**Al6Co2Ni3Cu (Pmm2): the share of Ni replaced by Pt that gives a wanted volume per atom**

At which share of Ni replaced by Pt does the volume per atom of Al6Co2Ni3Cu (Pmm2) reach 13.050 Å³, within 0.070 Å³? Calculations with PET-OMat-S in UPET 0.3.1 answer this. Runs are available only at 0, 33.3, 66.7 and 100 %.

The first run, at 100 %, gives 13.536 Å³.

Since the first run was already at an end of the range and came out too high, all remaining settings lie on one side. 66.7 % is next and gives 13.075 Å³. This lies close enough to the target of 13.050 Å³, and the search is complete after two runs.